### Reaching a chosen mean nearest-neighbour distance in Ta3Nb3Br16 (Cm) by adjusting biaxial strain in the (001) plane

We want to find the biaxial strain in the (001) plane at which Ta3Nb3Br16 (Cm) attains a mean nearest-neighbour distance of 2.613 Å, to within 0.001 Å. This is done with a series of calculations using PBE+D3(BJ) in GPAW. For this question we are restricted to runs at -0.5, 0, +0.5 and +1 %.

The search opens with a run at 0 %, and the result is 2.616 Å. The result up to this point is too high. It is known that stretching a crystal usually moves its atoms apart, so the setting has to be shifted accordingly, and with -0.5 % the calculation gives 2.613 Å. This meets the target of 2.613 Å within the tolerance, and so the search is finished.